## Searching among crystals of two elements for a crystal with a prescribed minimum direct gap

In this protocol the minimum direct gap of 10 crystals of two elements is calculated one crystal after the other with LDA in FLEUR until one of them reaches 4.314 eV within 0.100 eV. The crystal structures were taken from an earlier relaxation with rVV10.

The table below gives the known mean atomic mass of all candidates.

<table>
<tr><th>candidate</th><th>structure</th><th>mean atomic mass (u)</th></tr>
<tr><td>GeSe</td><td>Pnma</td><td>75.80</td></tr>
<tr><td>WSe2</td><td>P6_3/mmc</td><td>113.93</td></tr>
<tr><td>MoSe2</td><td>R3m</td><td>84.63</td></tr>
<tr><td>BN</td><td>P-6m2</td><td>12.41</td></tr>
<tr><td>GaN</td><td>Fmm2</td><td>41.87</td></tr>
<tr><td>WSe2</td><td>R3m</td><td>113.93</td></tr>
<tr><td>WO2</td><td>P6_3/mmc</td><td>71.95</td></tr>
<tr><td>WS2</td><td>R3m</td><td>82.65</td></tr>
<tr><td>BN</td><td>Fmm2</td><td>12.41</td></tr>
<tr><td>AlN</td><td>Fmm2</td><td>20.49</td></tr>
</table>

For crystals of two elements, earlier results indicate that a higher mean atomic mass mostly comes with a smaller minimum direct gap, so the next candidate is picked accordingly.

1. As the first candidate we take GeSe. Its minimum direct gap comes out at 0.848 eV.
2. To raise the value toward the target, a crystal with a lower mean atomic mass is chosen next: BN (P-6m2), at 12.41 u, which gives 4.269 eV.

This crystal thus meets the target within the tolerance, which concludes the search after two runs.